We ask at which strain along [100] under uniaxial stress the mean nearest-neighbour distance of ScTaO4 (Cmc2_1) reaches 1.967 Å, within 0.001 Å, and answer this with MACE-MPA-0+D3(BJ) calculations in MACE 0.3.16. Calculations are available only at the following settings: -1.2, 0, +1.2 and +2.4 %.

The first run, at 0 %, gives 1.961 Å. The current value is too low, and the physics offers a clear guide here: stretching a crystal usually moves its atoms apart. Following this, the search turns to +2.4 %, where the value is 1.974 Å.

Fitting a straight line to the last two results gives an estimate of about +1.1 %. The nearest available choice is +1.2 %, where the calculation returns 1.967 Å. That result is close enough to the target, so no further runs are needed. In total the search took three runs.